Finding the biaxial strain in the (0001) plane that gives HoB2 (P6/mmm) the wanted density

We searched for the biaxial strain in the (0001) plane that brings the density of HoB2 (P6/mmm) to 9.02 g/cm³ within 0.03 g/cm³, calculating each setting with r2SCAN in the unnamed code. Calculations are available only at -2, -1, 0, +1 and +2 %, so the answer is limited to these settings.

At 0 %, the starting point, the result is 8.72 g/cm³.

So far the result is too low. Because stretching a crystal usually lowers its density, the search continued with -1 % and obtained 8.86 g/cm³.

The last two runs, joined by a straight line, suggest roughly -2.1 %, and the nearest setting we could use, -2 %, yields 9.00 g/cm³.

This is within the tolerance, which ends the search after three runs.